Objective: the share of Br replaced by I at which CsPbBr3 (cubic perovskite) has a band gap of 1.81 eV, to within 0.02 eV. Method: HSE06@PBE as implemented in GPAW 26.7.0. Input structures were relaxed with r2SCAN in a separate step. Calculations are available only at the following settings: 0, 33.3, 66.7 and 100 %.

The search starts at 33.3 %, giving 1.88 eV. The result is above the target. A single run does not indicate the direction, so 0 % is tested next, giving 2.14 eV.

The result moved further from the target, so the setting is reversed to 66.7 %, yielding 1.82 eV. This agrees with the target within the tolerance. The search ends after three runs.